### Finding the biaxial strain in the (111) plane that gives Si (diamond) its wanted maximum zone-centre phonon frequency without LO shift

At which biaxial strain in the (111) plane does the maximum zone-centre phonon frequency without LO shift of Si (diamond) reach 534.24 cm⁻¹, within 1.00 cm⁻¹? Calculations with rSCAN in GPAW answer this. Only the settings -1.5, 0, +1.5 and +3 % are available for a run, and the search stays within them.

Starting at 0 %, we find 519.05 cm⁻¹.

Too low, and with only one run we cannot yet choose a direction. At +1.5 %, the second run yields 513.25 cm⁻¹.

Since the value moves away from the target, the search continues on the other side at −1.5 % and finds 533.60 cm⁻¹.

The result falls within the tolerance, which completes the search.